This section determines, by PBE calculations in SIESTA, the strain along [001] under uniaxial stress for which the Fermi velocity of Ca2AgSn (Amm2) is 4.33 ×10⁵ m/s, within 0.01 ×10⁵ m/s. The admissible settings for a run are limited to -2.4, -1.6, -0.8 and 0 %.

The initial run is made at 0 % and gives 4.37 ×10⁵ m/s. At the limit of the range the value obtained was higher than required. The search therefore moves inward to −1.6 %, for which the calculation gives 4.31 ×10⁵ m/s. A linear estimate from the last two runs places the target near −1.07 %. The closest available setting is −0.8 %, which gives 4.33 ×10⁵ m/s. The result 4.33 ×10⁵ m/s at −0.8 % meets the target, and the search ends after three runs.